Search over strain along [1-100] under uniaxial stress for a chosen volume per atom of NbSeS (P-6m2)

A volume per atom of 20.019 Å³, within 0.008 Å³, is targeted for NbSeS (P-6m2) by varying the strain along [1-100] under uniaxial stress. All runs were made in GPAW 26.7.0 with PBE+D3(BJ). Calculations can be carried out at 0, +0.5, +1 and +1.5 % only.

Starting at +1 %, the result is 19.960 Å³.

The value so far is too low. Since stretching a crystal usually gives it more volume, the next run uses +1.5 %, which gives 20.015 Å³.

This falls within the tolerance, so the search is complete after two runs.